Calculations with PBEsol in VASP were performed for one candidate at a time, to identify which of 9 crystals of space group P6_3/mcm has a minimum direct gap of 3.85 eV within 0.10 eV. The candidates and their formation energies, as obtained in earlier calculations, are as follows.

```
candidate  formation energy (eV/atom)
Sr6GaAs5                        -1.03
Sr6GaP5                         -1.02
Sr6GaN5                         -0.71
Cs2CO3                          -1.73
Sr5As3H                         -1.08
Ba5As3H                         -1.01
Tl2CO3                          -1.10
Ca5As3H                         -1.14
Rb2CO3                          -1.75
```

For crystals of space group P6_3/mcm, earlier results indicate that the minimum direct gap tends to be smaller when the formation energy is higher. This was used to select the next candidate. The first candidate is Sr5As3H, with a minimum direct gap of 0.59 eV. To raise the result, a candidate with a lower formation energy was selected: Rb2CO3, with -1.75 eV/atom. It gives 3.82 eV. This crystal meets the criterion, and the search stops here.